### Finding the share of Ag replaced by Sb that gives Ag (fcc) a chosen density of states near the Fermi level

For Ag (fcc), the density of states near the Fermi level is to reach 0.627 states/eV per atom, within 0.020 states/eV per atom. The share of Ag replaced by Sb needed for this is found with PBE calculations in the unnamed code. Values can be obtained at 0, 25, 50, 75 and 100 %, but not in between.

The search starts at 0 %. This gives 0.291 states/eV per atom.
Too low a result at the end of the range leaves only one direction open. The first run gave such a result. The next run therefore uses 25 %. It yields 0.302 states/eV per atom.
The direction was right, but the step was too small. A run further on, at 75 %, gives 0.627 states/eV per atom.
This is within the tolerance. The search ends here.